The task is to pick from 11 crystals of two elements the one whose band gap is 1.722 eV, to within 0.070 eV. Each candidate in turn is calculated with WC, using SIESTA. The structures were relaxed beforehand with r2SCAN.

As a guide, here is the known mean atomic mass of every candidate.

| candidate | structure | mean atomic mass (u) |
|---|---|---|
| GaN | zinc blende | 41.87 |
| WO2 | rutile | 71.95 |
| SnO2 | P6_222 | 50.24 |
| CuAg | R-3m | 85.71 |
| W3Mo | Cu3Au type | 161.87 |
| Mo3P2 | P4/mbm | 69.96 |
| GeN2 | Pa-3 | 33.55 |
| WO3 | P4/ncc | 57.96 |
| Si5Sn | P2_1/m | 43.19 |
| Cu2S | Pn-3m | 53.05 |
| PdPt | R-3m | 150.75 |

Earlier results on crystals of two elements show mean atomic mass and band gap moving in opposite directions in most cases. So a higher mean atomic mass points to a smaller band gap.

The first candidate is Cu2S. Its band gap comes out as 1.533 eV.

Since the value is too low, the next candidate has a lower mean atomic mass. That is Si5Sn, with 43.19 u. Its result is 0.152 eV.

The rule of thumb failed for Si5Sn. Its result is further from the target, so mean atomic mass is not the whole story. The search continues. Since the value is too low, the next candidate has a lower mean atomic mass. That is GeN2, with 33.55 u. Its result is 2.533 eV.

Assuming a straight line through the last two results, the target lies at a mean atomic mass of about 36.83 u. We pick GaN, whose mean atomic mass of 41.87 u is closest, and get 1.755 eV.

This crystal fits. No further candidate is needed.